Let's find which biaxial strain in its plane brings the ionisation energy of WMoS4 (single layer) to 5.801 eV, within 0.010 eV. The calculations use PBE in Quantum ESPRESSO 7.5. We can only run the calculation at a fixed set of settings, namely 0, +1, +2 and +4 %.

Starting at 0 %, the result is 5.838 eV.

So the opening run was at the edge of the range, and it gave too high a value. There is no room to go further out, which means every remaining candidate is on one side. We take +2 % next and get 5.705 eV.

A linear estimate from the last two points puts the target near +0.6 %. So we go to +1 %, the closest available setting, and get 5.772 eV.

The search ends without a match. Settings 0 % and +1 % are neighbours, and the target of 5.801 eV lies between their results, but neither result is within the tolerance. The closer of the two is +1 %, at 5.772 eV. Drawing a straight line between the two results, the target would be reached at about +0.6 %.